Which of 10 crystals that contain strontium has a volume per atom of 27.7 Å³, to within 0.8 Å³? We calculate the volume per atom for one candidate at a time, using PBE in Quantum ESPRESSO. The table below gives the mean atomic mass of each candidate, which is known in advance.

| candidate | structure | mean atomic mass (u) |
|---|---|---|
| SrCaZrTiO6 | I-4 | 36.3 |
| SrHf2PbO6 | P4/mmm | 74.8 |
| SrSn2PbO6 | Amm2 | 62.8 |
| SrTiN2 | P-6m2 | 40.9 |
| Sr3SnO | Pm-3m | 79.5 |
| Sr2TiO4 | I4/mmm | 41.0 |
| Sr3Au2 | R-3 | 131.4 |
| Sr2CdReO6 | Fm-3m | 57.0 |
| SrS | rock salt | 59.8 |
| Sr3Ca | Cu3Au type | 75.7 |

To guide the choice, we use what earlier results for crystals that contain strontium show, namely that a higher mean atomic mass usually comes with a larger volume per atom. Beginning with SrTiN2, we find 16.0 Å³. That falls short, so we pick a candidate with a higher mean atomic mass, namely SrSn2PbO6 (62.8 u), which yields 14.0 Å³. Contrary to our rule of thumb, SrSn2PbO6 takes us further from the target. Clearly the mean atomic mass does not decide everything, and the search goes on. We are below the target and therefore move to a higher mean atomic mass. For Sr3SnO, at 79.5 u, we find 27.7 Å³. With this result the search ends, since the crystal matches the target of 27.7 Å³.